Aim of these runs: find the shear strain between [001] and [110] at which the band gap of AlAs (zinc blende) comes to 1.340 eV within 0.010 eV. Method: LDA, program: FLEUR MaX-R8.1. The structures were relaxed beforehand with r2SCAN, not with the method used here. I can only run the calculations at 0, +1.2, +2.4 and +3.6 %.

At 0 % the first run gives 1.361 eV. The first run already sat at an end of the available settings and gave a value that is too high. Only one direction is left to try. I took +1.2 %, which gives 1.308 eV. Between 0 % and +1.2 % there is no further setting to try. Their results bracket 1.340 eV, but neither falls within the tolerance. I note 0 % as the closest, with 1.361 eV, and a linear estimate of about +0.5 % for where 1.340 eV would be reached.